Density of Ru4Si3Ge (R3) as a function of biaxial strain in the (11-20) plane

Calculations with PBE in VASP 6.6.1 locate the biaxial strain in the (11-20) plane that brings the density of Ru4Si3Ge (R3) to 8.393 g/cm³, within 0.020 g/cm³. The runs are restricted to 0, +1.5, +3 and +4.5 %.

The first run, at 0 %, gives 8.552 g/cm³. The value so far is too high. Since stretching a crystal usually lowers its density, the next run uses +1.5 %, which gives 8.386 g/cm³. The target of 8.393 g/cm³ is thus met within the tolerance.